Here we search for the biaxial strain in the (10-10) plane that gives LuScTi2O6 (P-3m1) a density of 5.54 g/cm³, to within 0.01 g/cm³. The calculations are done with PBE, using VASP 6.6.1. Before we look for an answer, keep in mind that calculations can only be run at a fixed set of settings, namely 0, +0.8, +1.6 and +2.4 %.

The first run, at 0 %, gives 5.67 g/cm³. Let us use what we know from physics. The current value is too high, and stretching a crystal usually lowers its density. That points us toward +1.6 %, and the calculation gives 5.57 g/cm³. A straight line through the last two runs reaches the target at about +2.08 %. The nearest setting available is +2.4 %, and it gives 5.53 g/cm³. That result lies within the tolerance, and we can stop here. The search took three runs.